### Selection by minimum direct gap within a set of crystals of space group R-3

To determine which of 8 crystals of space group R-3 has a minimum direct gap of 5.55 eV (tolerance 0.10 eV), successive PBE calculations were performed in ABINIT, one candidate at a time. For reference, the previously calculated mean nearest-neighbour distance of each candidate is given in the table.

| candidate | mean nearest-neighbour distance (Å) |
|---|---|
| CaMgSi2O6 | 1.87 |
| LiSbO3 | 2.02 |
| Al3GaO6 | 1.88 |
| CaMgGe2O6 | 1.95 |
| CaMgC2O6 | 1.49 |
| La2MoO6 | 2.02 |
| Al2O3 | 1.87 |
| AlGaO3 | 1.90 |

For crystals of space group R-3, previous calculations indicate that those with a larger mean nearest-neighbour distance mostly have a smaller minimum direct gap, and the next candidate was chosen on this basis.

The first candidate, LiSbO3, gave a minimum direct gap of 3.03 eV. Since the value was too low, CaMgC2O6 was calculated next, its mean nearest-neighbour distance of 1.49 Å being smaller. The result was 5.49 eV. This crystal thus satisfies the target of 5.55 eV and concludes the search.